Our question is which of 14 crystals of space group I-4m2 has a minimum direct gap equal to 2.34 eV, within a tolerance of 0.10 eV. We answer it by calculating one candidate at a time, with LDA in GPAW 26.7.0. It should be mentioned that the crystal structures were taken from an earlier relaxation with PBEsol.

The following table lists the known mean atomic mass of each crystal.

```
candidate  mean atomic mass (u)
Ga2InP3                    57.9
Si2Sn                      58.3
MgZn2SeS2                  49.7
AlIn2P3                    58.3
AlB2SbP2                   38.7
BaSrCu4O4                  54.3
HfSi2SnO8                  40.1
SnSiO4                     35.1
YNbO4                      41.0
YTaSi2O8                   37.8
AlSnBrN2                   50.7
Cd3Te2Se                  111.9
Cd3Te2S                   104.1
HfTiSi2O8                  34.2
```

Among crystals of space group I-4m2, a higher mean atomic mass has mostly gone together with a smaller minimum direct gap in earlier results. This helps us decide which candidate to try next. To begin with, we calculate HfSi2SnO8 and find a minimum direct gap of 2.82 eV. This is too high, so we next choose a crystal with a higher mean atomic mass: MgZn2SeS2, whose mean atomic mass is 49.7 u. It gives 1.82 eV. From a straight line through the last two results we estimate a mean atomic mass of about 44.7 u. The best match among the remaining crystals is YNbO4 (41.0 u), for which we find 2.37 eV. Since the value lies within the tolerance, this is the crystal we set out to find. In total the search required three runs.